Setting the density of Al5AgWMo (P4/mmm) by varying the biaxial strain in the (100) plane

Sought: the biaxial strain in the (100) plane that brings the density of Al5AgWMo (P4/mmm) to 6.68 g/cm³, within 0.02 g/cm³. Each run uses optB88-vdW in CP2K. The available settings are 0, +1.2, +2.4 and +3.6 %. No other setting can be run.

At 0 %, the first calculation gives 6.89 g/cm³. It is known that stretching a crystal usually lowers its density. Because the current value is too high, the next run used +1.2 % and obtained 6.81 g/cm³. A straight line through the last two runs reaches the target at about +3.1 %. The nearest available setting, +3.6 %, gives 6.65 g/cm³. The target lies between the results at +1.2 % and +3.6 %, so +2.4 % comes next. It gives 6.73 g/cm³. The search ends without a match. The target of 6.68 g/cm³ lies between the results for +2.4 % and +3.6 %, which are adjacent settings, yet both miss the tolerance. Of the two, +3.6 % comes closest with 6.65 g/cm³. Linear interpolation puts the target near +3.2 %.